Target: a maximum atomic spin moment of 6.82 μB within 0.01 μB. Candidates: 9 crystals that contain europium. Calculations: PBE+U, VASP 6.6.1, one at a time.

The volume per atom of each candidate is known from earlier calculations:

| candidate | volume per atom (Å³) |
|---|---|
| Eu7InCo4Ge12 (P4/m) | 20.9 |
| Eu6Ga4Pt13 (Im-3m) | 20.1 |
| Eu2Zn2Al7Rh3 (Cmcm) | 17.8 |
| EuCdNi2Cu3 (Pnma) | 15.9 |
| EuRh6Si3Ge (P-6m2) | 15.2 |
| Eu2GaOs5Si8 (I4/mmm) | 15.6 |
| LaEuMgCu11 (Pmc2_1) | 15.9 |
| Eu5MgSb3 (P6_3/mcm) | 32.6 |
| EuFe6Co6C6 (R-3m) | 9.7 |

Trend for crystals that contain europium from earlier results: larger volume per atom, mostly larger maximum atomic spin moment. The candidates are chosen accordingly.

Run 1, Eu2Zn2Al7Rh3: 6.70 μB. Below the target, so the choice moves to a larger volume per atom. Eu5MgSb3 (32.6 Å³) gives 6.82 μB. The target is 6.82 μB, and this crystal meets it. Total: two runs.